**Search for the pressure at which Bi2Te2S (R3m) reaches a given lattice parameter a**

At which pressure does the lattice parameter a of Bi2Te2S (R3m) reach 4.1885 Å, within 0.0050 Å? Calculations with PBE+D3(BJ) in GPAW answer this. Only the settings 0, 1.5, 3 and 4.5 GPa are available for runs.

A first run at 0 GPa yields 4.2595 Å. The value is too high, and pressure usually shortens the lattice parameters. The next setting is therefore 1.5 GPa, with a result of 4.2232 Å. Drawing a straight line through the last two runs puts the target at about 2.9 GPa. The run at 3 GPa, nearest to it, gives 4.1894 Å. The tolerance is met, which completes the search after three runs.